To find a crystal with an effective hole mass of 1.55 mₑ (within 0.05 mₑ) among 15 crystals of four elements, I ran PBEsol calculations in the unnamed plane-wave code, one candidate after another. The table below gives the band gap for each candidate, taken from earlier calculations.

```json
[
  {"candidate": "LuScTa2O8", "structure": "I-4m2", "band gap (eV)": 3.99},
  {"candidate": "Li3AlGa2O6", "structure": "C2/m", "band gap (eV)": 4.49},
  {"candidate": "GaCd2AgS4", "structure": "I-42m", "band gap (eV)": 0.89},
  {"candidate": "ZrTi2Zn3N6", "structure": "P31m", "band gap (eV)": 1.38},
  {"candidate": "YAlBN3", "structure": "P3m1", "band gap (eV)": 1.59},
  {"candidate": "CaGaAsO", "structure": "P6_3mc", "band gap (eV)": 1.62},
  {"candidate": "MgZn2Cd2O5", "structure": "Cm", "band gap (eV)": 0.44},
  {"candidate": "Zn3CdSe2S2", "structure": "P3m1", "band gap (eV)": 1.24},
  {"candidate": "MgCd4Te4Se", "structure": "R3m", "band gap (eV)": 0.55},
  {"candidate": "HfTi2SiO8", "structure": "Pm", "band gap (eV)": 1.77},
  {"candidate": "ZrSnPb2O6", "structure": "Amm2", "band gap (eV)": 2.34},
  {"candidate": "ZrTiCo2As2", "structure": "P-4m2", "band gap (eV)": 1.13},
  {"candidate": "SiGeSn2O8", "structure": "Imm2", "band gap (eV)": 1.68},
  {"candidate": "Ga5AsP3N", "structure": "Imm2", "band gap (eV)": 0.46},
  {"candidate": "Al2Cu2TeS3", "structure": "C2", "band gap (eV)": 1.14}
]
```

Earlier results for crystals of four elements show that those with a larger band gap mostly have a larger effective hole mass, and I used that to guide the choice.

For LuScTa2O8, the first candidate, the effective hole mass came out as 1.48 mₑ.

With the result too low, I turned to Li3AlGa2O6, which has a larger band gap (4.49 eV), and obtained 1.54 mₑ.

So this is the crystal in question, and the search ended after two runs.